### A crystal with the wanted estimated Vickers hardness among crystals that contain indium

Which of 11 crystals that contain indium reaches an estimated Vickers hardness of 1.9 GPa, within 0.1 GPa? We compute candidates one by one using SevenNet-0 in SevenNet.

Earlier calculations give the formation energy for each candidate, listed in the table below.

```
candidate    structure  formation energy (eV/atom)
GaIn3Sb2P2         R3m                     -0.1536
GaIn4Sb3As2         Cm                     -0.1598
AlGa3In6P10         C2                     -0.3044
Al3InSb2P2         R3m                     -0.2769
Ga3InSb4          Amm2                     -0.1270
InB3Sb2P2          R3m                      0.1991
In3Sb2P          I-4m2                     -0.1125
In2AsP             R3m                     -0.2177
Al5InSbAs4P         Cm                     -0.4098
In5SbAs2P2         R3m                     -0.1798
Al2Ga3InSb6       P3m1                     -0.1462
```

For crystals that contain indium, earlier results link a higher formation energy to a lower estimated Vickers hardness in most cases. That guides which candidate comes next.

We start with Al5InSbAs4P and get 4.0 GPa. We need a lower value and turn to Ga3InSb4, with a higher formation energy of -0.1270 eV/atom. It returns 2.2 GPa. From the last two results, a straight line places the target at a formation energy of about -0.0799 eV/atom. In3Sb2P, with -0.1125 eV/atom, lies closest and yields 1.9 GPa. That matches 1.9 GPa, and the search ends with this crystal after three runs.